Which of these 10 films with (001) faces has an ionisation energy of 4.4 eV, to within 0.1 eV? We find out by calculating candidates one after another with PBE in VASP 6.6.1.

We already have the band gap of every candidate from earlier calculations. The table sums it up.

| candidate | crystal structure | film | band gap (eV) |
|---|---|---|---|
| Y2HfO5(001) | Cmcm | 10.9 Å | 3.034 |
| Si(001) | diamond | 20.5 Å, H-capped | 0.853 |
| Mg2ZnO3(001) | Immm | 18.1 Å | 1.449 |
| MgO(001) | rock salt | 10.6 Å | 3.572 |
| LuScO3(001) | – | 12 Å, O at the surface | 3.924 |
| Cd2P3Cl(001) | C2/c | 3.8 Å | 1.608 |
| LiO2(001) | Pnnm | 5.3 Å | 0.380 |
| Ti2Ge3O10(001) | – | 7 Å, Ti at the surface | 1.549 |
| V2Sn3O10(001) | – | 8 Å, V at the surface | 0.521 |
| SrLaI4(001) | C2/c | 12.4 Å | 0.225 |

Among films with (001) faces, those with a larger band gap mostly have a higher ionisation energy as well, judging by earlier results. That shapes which candidate we try. Starting with SrLaI4(001), we get an ionisation energy of 2.6 eV. Since the value is too low, we try Y2HfO5(001), which has a larger band gap of 3.034 eV. Result: 4.4 eV. This crystal fits the requirement, which wraps up the search after two runs.